Among 11 crystals that contain osmium, we are looking for one whose Debye temperature is 323 K, to within 10 K. Each candidate is calculated in turn with PET-OMat-S in UPET 0.3.1.

Earlier calculations give us a starting point: the mean nearest-neighbour distance of each candidate, shown in the table below.

```
candidate,mean nearest-neighbour distance (Å)
VOsSb (half-Heusler),2.6353
MnGaPtOs (F-43m),2.6518
ZrMnOsW (I-4m2),2.7288
CoOs5 (R32),2.6629
CrOsW2O12 (Imm2),1.8769
Ti8Mn4Be3Os (Pm-3m),2.5790
Ru3OsSb8 (C2/m),2.6538
Y4MgScOs2 (R-3m),3.0473
LaOs3Si2 (P6/mmm),2.6041
ThOs2 (cubic Laves),2.8909
LuScOs4 (P6_3mc),2.7358
```

We can use what earlier results tell us about crystals that contain osmium. In these, the ones with a larger mean nearest-neighbour distance mostly have a lower Debye temperature, and this steers the search.

Our first calculation is for Y4MgScOs2, with a result of 179 K. We are too low, which points to a crystal with a smaller mean nearest-neighbour distance. With 2.7288 Å, ZrMnOsW fits, and it gives 292 K. A straight line through the last two results puts the target at a mean nearest-neighbour distance of about 2.6414 Å. Of the candidates left, VOsSb comes nearest (2.6353 Å), and it gives 194 K. The result for VOsSb moved away from the target, against the rule of thumb, so mean nearest-neighbour distance is not all that matters. The search goes on. We are too low, which points to a crystal with a smaller mean nearest-neighbour distance. With 2.5790 Å, Ti8Mn4Be3Os fits, and it gives 448 K. We are too high, which points to a crystal with a larger mean nearest-neighbour distance. With 2.6041 Å, LaOs3Si2 fits, and it gives 317 K. This crystal matches the target of 323 K, so the search ends after five runs.